This section looks among 12 crystals that contain chlorine for one whose band gap lies within 0.20 eV of 3.97 eV. Each candidate was calculated in turn with HSE06 in VASP. The crystal structures were relaxed beforehand with a different method, PBE.

Below, each candidate is listed with its mean atomic mass, which is already known.

| candidate | mean atomic mass (u) |
|---|---|
| Pt2NCl (P4_2) | 110 |
| Cs2TeCl6 (Fm-3m) | 67 |
| CdSbS2Cl (Pnma) | 67 |
| Au2BrCl (P3m1) | 127 |
| K2SnCl6 (P4/mnc) | 46 |
| CsPbCl3 (I4/mcm) | 89 |
| K3Cd2Cl7 (I4/mmm) | 49 |
| Rb2TiCl6 (Fm-3m) | 48 |
| SrMgCl4 (P4/mmm) | 42 |
| Ag4Br3Cl (Pm-3m) | 88 |
| Na4Br3Cl (Pm-3m) | 46 |
| Na2Li4CdCl8 (I4/mmm) | 31 |

The choice was guided by earlier results for crystals that contain chlorine, in which a higher mean atomic mass mostly came with a smaller band gap.

1. A first calculation for Ag4Br3Cl gave 2.00 eV.
2. The value was too low. Rb2TiCl6 has a lower mean atomic mass (48 u) and gave 3.54 eV.
3. I estimated the required mean atomic mass at about 37 u with a straight line through the last two points. SrMgCl4, at 42 u, was the closest match left and gave 4.36 eV.
4. As the result was above the target, the next candidate needed a higher mean atomic mass. K2SnCl6, with 46 u, gave 3.99 eV.

That places the crystal within the tolerance, and the search among the candidates ended there.